Candidates: 11 crystals of three elements. Target: an elastic constant C12 of 63 GPa, within 3 GPa. Method MACE-MPA-0+D3(BJ), code MACE, one candidate per run. The table lists the volume per atom of every candidate, taken from earlier calculations.

```
candidate,volume per atom (Å³)
Rb2MnF6 (Fm-3m),17.8
Zr2SeS3 (P3m1),23.0
Hf2SO (P-6m2),13.9
LaSc2N3 (P-3m1),13.2
SnSeS (P3m1),24.0
Al3InO6 (R-3),10.5
InGeTe3 (R-3),30.4
AlGa2N3 (P3m1),11.1
MgGeN2 (P3m1),12.2
KBiS2 (R-3m),26.6
Ba3SnO5 (I4/mcm),18.7
```

For crystals of three elements, previous results link a larger volume per atom to a lower elastic constant C12 in most cases, which informs the next choice.

1. Starting with Al3InO6 gives an elastic constant C12 of 118 GPa.
2. This is too high, so the next candidate has a larger volume per atom: Ba3SnO5, with 18.7 Å³. It gives 36 GPa.
3. The straight line through the last two results reaches the target at a volume per atom of about 16.0 Å³, and Rb2MnF6 (17.8 Å³) is closest among those left. It gives 13 GPa.
4. Rb2MnF6 does not follow the rule of thumb: its result moved away from the target. Other factors besides volume per atom play a part. Since the value is below the target, a candidate with a smaller volume per atom follows: MgGeN2, at 12.2 Å³. Result: 90 GPa.
5. A linear estimate from the last two results gives a volume per atom of about 14.2 Å³. The closest remaining candidate is Hf2SO (13.9 Å³), which yields 64 GPa.

The target value 63 GPa is met by this crystal, and the search stops.